# On the biaxial strain in the (100) plane required for a given band gap of MgZnO2 (Cm)

For MgZnO2 (Cm), the biaxial strain in the (100) plane is sought at which the band gap comes to 3.732 eV, within 0.006 eV. Each run is a calculation with HSE06+D3(BJ)-ATM in the unnamed code. Prior to these calculations, all structures were relaxed with r2SCAN. The set of settings at which calculations were possible is limited to -1, 0, +1 and +2 %.

The search begins at 0 %, where the value obtained is 3.789 eV. This value is too high. Since a single run does not indicate in which direction to proceed, a second calculation is made at +1 %, which yields 3.729 eV. This value meets the target of 3.732 eV within the tolerance, so no further runs are required. An interpolation between the runs places the exact value of 3.732 eV at approximately +0.95 %.